### Density of states near the Fermi level among crystals that contain rhodium

In this part we want to find which of 10 crystals that contain rhodium has a density of states near the Fermi level of 0.242 states/eV per atom, within 0.060 states/eV per atom. The density of states near the Fermi level is calculated for one candidate at a time with LAK in VASP. The known mean atomic mass values of the candidates are these:

\begin{tabular}{lrr}
\hline
candidate & structure & mean atomic mass (u) \\
\hline
AlRh & CsCl type & 64.9 \\
HfRhSi & P-62m & 103.2 \\
NiRhAs & P4/nmm & 78.8 \\
Li2AlRh & F-43m & 35.9 \\
PtRh & R-3m & 149.0 \\
Ti3AlRh4 & Im-3m & 72.8 \\
RhB & NiAs type & 56.9 \\
Al3Ni2Rh & P-3m1 & 50.2 \\
Pt3Rh & Cu3Au type & 172.0 \\
CaRh2 & cubic Laves & 82.0 \\
\hline
\end{tabular}

For crystals that contain rhodium, a higher mean atomic mass usually goes along with a higher density of states near the Fermi level, based on earlier results. This helped us choose the next candidate. The first candidate is PtRh, and its density of states near the Fermi level comes out as 1.736 states/eV per atom. Since this is too high, the next candidate should have a lower mean atomic mass. We chose RhB (56.9 u) and got 0.124 states/eV per atom. A straight line through the last two results puts the target at a mean atomic mass of about 63.6 u. Of the candidates left, AlRh comes nearest (64.9 u), and it gives 0.240 states/eV per atom. So this is the crystal we were looking for.